At which biaxial strain in the (001) plane does the band gap of In2O3 (Ia-3) reach 0.97 eV, within 0.01 eV? Answered by PBEsol calculations in ABINIT 10.8.3. Only -2.4, -1.2, 0, +1.2 and +2.4 % are available as settings.

Beginning at 0 %: 1.05 eV. The value is above target. One run does not show which way to go, so -1.2 % is tried next, giving 1.09 eV.

A straight line through the last two results points to about +2.4 %. +2.4 % is the nearest setting and gives 0.87 eV. A straight line through the last two runs reaches the target near +0.8 %. The nearest available setting is +1.2 %, which gives 0.97 eV. +1.2 % meets the target: 0.97 eV, against 0.97 eV, after four runs.